The question was at which biaxial strain in the (0001) plane the volume per atom of Al2O3 (R-3c) reached 8.44 Å³, within 0.03 Å³. It was answered with PBE+D3(BJ) calculations in CP2K. Runs were available for -2, -1, 0, +1 and +2 %, and only for these.

The first run, at −2 %, gave 8.31 Å³.

0 % was run next and gave 8.58 Å³. It lay on the side indicated by physics, since stretching a crystal usually gives it more volume and the value so far had been too low.

Taking a straight line through the previous two runs, the target lay at about −1.0 %. −1 % was the nearest setting available and gave 8.45 Å³.

With this the target of 8.44 Å³ was met within the tolerance, and the search stopped.